We search 14 crystals of space group P2_1/c for one with a shear modulus of 62.13 GPa (to within 3.00 GPa), calculating candidates one by one with SevenNet-0 in SevenNet 0.13.0. For each candidate, the mean nearest-neighbour distance is already known from earlier calculations:

\begin{tabular}{lr}
\hline
candidate & mean nearest-neighbour distance (Å) \\
\hline
TaRuO4 & 2.009 \\
Rb2BaSrBr6 & 3.192 \\
HfSe2 & 2.683 \\
Rh2SiGe & 2.451 \\
SrLa2SnO6 & 2.196 \\
Rb2SrCaBr6 & 3.064 \\
LuTaO4 & 1.989 \\
NbAlO4 & 1.904 \\
HfO2 & 2.085 \\
Al9Ru2 & 2.522 \\
HfS2 & 2.546 \\
Ag2Te & 2.918 \\
MgPdTe4 & 2.792 \\
Sr2HfNbO6 & 2.172 \\
\hline
\end{tabular}

Earlier results for crystals of space group P2_1/c show that those with a larger mean nearest-neighbour distance mostly have a lower shear modulus, which guides our choice among them.

We start with HfO2, which gives 90.59 GPa.

To bring the value down, the search moves to a larger mean nearest-neighbour distance and takes Rh2SiGe (2.451 Å), which gives 32.60 GPa.

By a linear estimate the target lies at a mean nearest-neighbour distance of about 2.265 Å. SrLa2SnO6 (2.196 Å) is the nearest candidate left and gives 40.15 GPa.

The result is below the target. Next is Sr2HfNbO6, with a smaller mean nearest-neighbour distance of 2.172 Å, giving 57.32 GPa.

The search ends without a hit. Going by the results so far and the rule we followed, the mean nearest-neighbour distance of the wanted crystal should lie between 2.085 Å and 2.172 Å. None of the untried candidates meets this. For reference, the nearest result was 57.32 GPa, for Sr2HfNbO6.